The search covered 11 crystals of space group Fm-3m, and the aim was a shear modulus of 34 GPa, within 2 GPa. The shear modulus was obtained for each candidate in turn with MACE-MPA-0 in MACE. The table below lists the formation energy of the candidates, taken from earlier calculations.

\begin{tabular}{lr}
\hline
candidate & formation energy (eV/atom) \\
\hline
Li6MnCl8 & -1.776 \\
Ba2SbPO6 & -2.179 \\
Co6NiRuSi16 & -0.445 \\
Ba2TaGaO6 & -2.861 \\
Ba2ScNbO6 & -3.221 \\
Ba2AlSbO6 & -2.573 \\
Sr2CdOsO6 & -1.927 \\
Ba2LaNbO6 & -3.109 \\
Ba2TaAsO6 & -2.615 \\
NaScZr2O6 & -2.777 \\
Cd6Mo & 0.176 \\
\hline
\end{tabular}

Earlier results for crystals of space group Fm-3m had shown that those with a higher formation energy mostly had a lower shear modulus, and this guided the choice.

The first crystal calculated was Co6NiRuSi16. Its shear modulus came out at 53 GPa.

Too high a value led to Cd6Mo, whose formation energy of 0.176 eV/atom was higher. The calculation gave 34 GPa.

It was thus the crystal that had been looked for, with a result matching the target of 34 GPa.